You wanted to know which of the 11 crystals that contain gallium has a mean nearest-neighbour distance of 2.3381 Å, within 0.0400 Å. Since the mean nearest-neighbour distance has to be calculated for one candidate at a time, I ran them one after another with r2SCAN in the unnamed plane-wave code. Below is a table of the candidates with their mean atomic mass, known in advance.

| candidate | structure | mean atomic mass (u) |
|---|---|---|
| Al2GaInP4 | Pmm2 | 45 |
| Al2Ga2SiGeO10 | P1 | 28 |
| GaInN2 | R-3m | 53 |
| Ga5In3Sb8 | I-4m2 | 104 |
| Ga4GeSb2Se | I-42m | 84 |
| GaIn2B3P3N3 | P31m | 39 |
| GaAl3N4 | Pm | 26 |
| TiGa3 | Cu3Au type | 64 |
| AlGa3As2P2 | P-1 | 56 |
| Na2AlGaS4 | I-4 | 34 |
| GaAgSnS4 | I-4 | 61 |

Earlier results for crystals that contain gallium show that those with a higher mean atomic mass mostly have a larger mean nearest-neighbour distance, and I used this to guide the choice. For GaIn2B3P3N3, the first one I calculated, the result was 1.8067 Å. That is too low, so next I took a crystal with a higher mean atomic mass: TiGa3, whose mean atomic mass is 64 u. It gave 2.7935 Å. A linear estimate from the last two results gives a mean atomic mass of roughly 52 u, so I took GaInN2, the nearest of those left at 53 u, and got 2.1903 Å. From a straight line through the last two results I estimated a mean atomic mass of about 56 u, and AlGa3As2P2, at 56 u, was the closest one still untried. Its result was 2.3592 Å. That matches 2.3381 Å, so this crystal is the one the search was after.